At which strain along [1-100] under uniaxial stress does the band gap of AlN (wurtzite) come to 5.482 eV, within 0.008 eV? We run HSE06@PBE calculations in GPAW 26.7.0 to find out. All structures have already been relaxed with PBEsol, and we use them as they are. We restrict the search to -0.5, 0, +0.5 and +1 %, since the setup allows runs at these settings only.

At 0 %, the first calculation yields 5.539 eV. Since the value is too high and one point gives no direction, we make a second run at −0.5 %. It yields 5.577 eV. The direction is wrong, so the next run is at +0.5 %, on the opposite side. It yields 5.500 eV. The last step goes the right way but not far enough, so we continue to +1 %. It gives 5.459 eV. Between +0.5 % and +1 %, which sit next to each other among the available settings, the result crosses 5.482 eV without either run landing within the tolerance. The search reports +0.5 % as the closest, at 5.500 eV. Linear interpolation gives about +0.72 %.

The next table summarizes all runs described above, in the order in which we carried them out.

```
strain (%),band gap (eV)
0,5.539
-0.5,5.577
0.5,5.500
1,5.459
```